Our goal is to find, among 12 films that contain phosphorus, a crystal with a work function of 5.122 eV, to within 0.080 eV. The work function is calculated with PBEsol in GPAW, one candidate at a time.

The table below lists the mean nearest-neighbour distance for each candidate, taken from earlier calculations.

\begin{tabular}{lrrr}
\hline
candidate & crystal structure & film & mean nearest-neighbour distance (Å) \\
\hline
SiGeP2(010) & Cm & 5.2 Å & 2.315 \\
ScCu2PS2(100) & I4/mmm & 5.5 Å & 2.284 \\
WP2(100) & Cmc2\_1 & 9.5 Å & 2.269 \\
CeIr2P2(100) & P4/nmm & 4.1 Å & 2.408 \\
AlP(10-10) & NiAs type & 9.3 Å & 2.485 \\
LuCoCuP2(100) & I-4m2 & 7.5 Å & 2.322 \\
Li2AuP(0001) & P6\_3/mmc & 3.9 Å & 2.477 \\
BaRh2AsP(100) & I4mm & 7.9 Å & 2.511 \\
NbAsP(100) & C2/m & 11.9 Å & 2.447 \\
InBAsP(11-20) & P3m1 & 5.6 Å & 2.103 \\
VP(10-10) & – & 8 Å, P at the surface & 2.327 \\
InB2P3(100) & Imm2 & 5.1 Å & 2.044 \\
\hline
\end{tabular}

For films that contain phosphorus, earlier results suggest that a larger mean nearest-neighbour distance mostly goes with a smaller work function. That tells us which candidate to try.

The first candidate is ScCu2PS2(100), which gives 5.788 eV.

Too high. VP(10-10), whose mean nearest-neighbour distance is 2.327 Å, is larger in mean nearest-neighbour distance and gives 4.830 eV.

From the last two results, a straight line says we need a mean nearest-neighbour distance of roughly 2.314 Å. Among the remaining crystals, SiGeP2(010) is nearest with 2.315 Å. Its result is 5.079 eV.

This is the one, so we stop the search here.